Using SevenNet-l3i5 in SevenNet, I calculate the bulk modulus of one candidate at a time, looking among 15 crystals that contain gallium for a value of 78 GPa within 5 GPa.

I start from the formation energies of the candidates, which earlier calculations provide:

| candidate | structure | formation energy (eV/atom) |
|---|---|---|
| YGa2InO6 | Cm | −2.103 |
| NbGaPb2O6 | P4/mmm | −1.788 |
| Al2Ga3As2P3 | Imm2 | −0.467 |
| AlGaSbP | R3m | −0.236 |
| Ga2CO | P-6m2 | −0.405 |
| Ga2O3 | R-3c | −1.819 |
| La2AlGaO6 | R-3 | −2.990 |
| GaAg6Sb | Pmm2 | 0.006 |
| Ti6GaAs | P-6m2 | −0.469 |
| GaIn3Sb2P2 | Fmm2 | −0.186 |
| Y6GaInN8 | C2/m | −1.240 |
| Zn3AlGa2In3O12 | Cm | −1.775 |
| AlGaIn3N5 | Cm | −0.307 |
| Ga5SbAsPN2 | Cm | −0.074 |
| GaInAsN | Pm | −0.011 |

Within crystals that contain gallium, earlier results link a higher formation energy to a lower bulk modulus in most cases. I let this steer the search.

First, Ti6GaAs: 139 GPa. Above the target, so the next candidate should have a higher formation energy. GaAg6Sb, at 0.006 eV/atom, gives 80 GPa. This crystal meets the target, which ends the search after two runs.